### Crystals that contain bromine and their band gaps: finding the one we needed

Among 10 crystals that contain bromine, we looked for a crystal whose band gap came to 0.808 eV, to within 0.100 eV, running PBE in GPAW for one candidate at a time.

The table below gave the volume per atom for every candidate, taken from earlier calculations.

```
candidate   structure  volume per atom (Å³)
KAgPdBr4         Pmmm                31.255
Cs2BrCl          C2/m                47.173
Cs4PbBr6         R-3c                45.648
Rb2SrPbBr6     P2_1/c                39.950
Mg2AsBr           R3m                29.859
Rb3I2Br         P-3m1                49.261
CsGeBr2Cl          Cm                36.252
Li2CuBr2Cl       P3m1                19.883
NaInBr4          R-3m                30.467
Cs2TlBiBr6      Fm-3m                44.159
```

Among crystals that contain bromine, earlier results showed a larger volume per atom mostly going with a larger band gap, and that guided which candidate we picked.

We started with Cs4PbBr6, which gave 3.877 eV. Since the result was above the target, we moved to a smaller volume per atom and took Mg2AsBr (29.859 Å³), which gave 0.167 eV. The linear estimate from the last two results gave a volume per atom of about 32.587 Å³ for the target. Nearest among the rest was KAgPdBr4, at 31.255 Å³, with a result of 0.768 eV. So this was the crystal we had been looking for.